We determine, through calculations with PBEsol in VASP, the thickness of a film with (110) faces at which the work function of LiMg (CsCl type) equals 3.57 eV within 0.02 eV. Only the settings 4.8, 9.7, 14.5 and 19.4 Å were available for the calculations, and any answer must be drawn from them.

The search opens with a run at 14.5 Å, which gives 3.70 eV. Since the value is too high and one point gives no direction, we try 4.8 Å next, which yields 3.24 eV. With the target bracketed by the runs at 4.8 Å and 14.5 Å, the next calculation at 9.7 Å gives 3.57 eV. This lies within the tolerance, so the search ends here.